Among 13 crystals that contain nickel, the target is a volume per atom of 12.54 Å³ to within 0.40 Å³. Calculations use PBE in VASP and treat one candidate at a time.

The mean atomic mass of each candidate is known in advance:

```
candidate    structure  mean atomic mass (u)
NiCuMo            P3m1                    73
DyNiCuSb2       P4/nmm                   106
BaNi2Sn2        P2_1/m                    98
Ni2CN           P4/mmm                    36
DyNi2Pt6As2       C2/m                   145
Er2TlNi2        P4/mbm                   131
Zn3Ni20B6        Fm-3m                    49
CoNi2Ge6          Immm                    68
NiCu2Ir           Pmm2                    95
Ni2Ag3           P-3m1                    88
Ni5CuSe6           R-3                    69
LiNi6Ge4          R-3m                    59
Er2NiSiGe         C2/m                    99
```

Within crystals that contain nickel, earlier results link a higher mean atomic mass to a larger volume per atom in most cases. Candidates are chosen with this in mind.

First, Ni2CN is calculated. Its volume per atom is 8.47 Å³. Too low. Next is Ni5CuSe6, whose mean atomic mass is higher at 69 u. Result: 15.79 Å³. Too high. Next is Zn3Ni20B6, whose mean atomic mass is lower at 49 u. Result: 9.94 Å³. From a straight line through the last two points, the target lies at a mean atomic mass of about 58 u, so LiNi6Ge4, the nearest remaining candidate at 59 u, is next and gives 12.61 Å³. This value matches the target of 12.54 Å³ within the tolerance, so the search ends with this crystal.